### Locating a crystal with a specified density of states near the Fermi level among crystals that contain ruthenium

Among 12 crystals that contain ruthenium, we look for one whose density of states near the Fermi level lies within 0.020 states/eV per atom of 0.181 states/eV per atom. The calculations use the unnamed code at the r2SCAN level, one candidate at a time. The table below gives the known mean atomic mass of every candidate.

```
candidate,structure,mean atomic mass (u)
Sc2Co3Ru3C2,P-4m2,59.39
TiNb3Ru5W,Pm,101.58
TiAlRu,I4mm,58.64
TaCo2Ru,P4/mmm,99.97
Ga3RuC4,Immm,44.79
SrRu2As2,I4/mmm,87.92
AlRu,P3m1,64.03
PtRu2,Immm,132.41
Zr2Ni2IrRuSi4,C222,70.55
TiNb3Ru5Mo,Pm,92.79
TaRu2Ge,P4/mmm,113.93
Al2Ru,P4/mmm,51.68
```

The search draws on a trend seen in earlier results for crystals that contain ruthenium, where a higher mean atomic mass mostly comes with a higher density of states near the Fermi level. For the first candidate, TaRu2Ge, the result is 0.561 states/eV per atom. Since the value is too high, AlRu is tried next because of its lower mean atomic mass of 64.03 u. Its result is 0.568 states/eV per atom. Against the rule of thumb, AlRu takes the value further from the target. Clearly the mean atomic mass is not all that matters, and the search goes on. As the value exceeds the target, a crystal with a lower mean atomic mass is chosen next. This is Ga3RuC4, at 44.79 u, and the result is 0.167 states/eV per atom. With this result inside the tolerance, the crystal sought has been found.